The mean nearest-neighbour distance of Li3LaBi2 (P-3m1) should come to 2.9345 Å, within 0.0050 Å. The question is which biaxial strain in the (0001) plane achieves this, and PBEsol calculations in the unnamed code settle it. The calculations could be run only at -2, -1, 0, +1 and +2 %.

We start at −2 %. The result is 2.8653 Å. So far the value is too low. Physics tells us that stretching a crystal usually moves its atoms apart. That points the search toward −1 %. The run there gives 2.8875 Å. A straight line through the last two runs reaches the target at about +1.1 %. The nearest available setting is +1 %, which gives 2.9326 Å. The search ends at +1 %, with a value of 2.9326 Å. It met the target after three runs.